**Searching crystals of space group P4/nmm for a target maximum zone-centre phonon frequency without LO shift**

I searched 14 crystals of space group P4/nmm for a maximum zone-centre phonon frequency without LO shift of 315 cm⁻¹, allowing 30 cm⁻¹ either way, calculating one candidate at a time with PBE in Quantum ESPRESSO. Each candidate's mean nearest-neighbour distance is known from earlier calculations and is given in the following table.

| candidate | mean nearest-neighbour distance (Å) |
|---|---|
| SrHCl | 2.698 |
| ZrSO | 2.383 |
| CaHCl | 2.495 |
| LaCuSeO | 2.456 |
| KMgSb | 3.176 |
| LiBeP | 2.343 |
| SrClF | 2.720 |
| PdSiGe | 2.566 |
| CoAg | 2.570 |
| TiPdGe | 2.611 |
| LaIO | 2.769 |
| PdIrGe | 2.443 |
| YClO | 2.532 |
| InBi | 3.179 |

The choice of candidates follows earlier results for crystals of space group P4/nmm: there, those whose mean nearest-neighbour distance is larger mostly have a maximum zone-centre phonon frequency without LO shift that is lower.

First I calculated YClO and got 504 cm⁻¹. To bring the value down, I turned to a crystal with a larger mean nearest-neighbour distance. That was SrClF, at 2.720 Å, which gave 296 cm⁻¹. SrClF gives 296 cm⁻¹, close enough to 315 cm⁻¹. In total I needed two runs.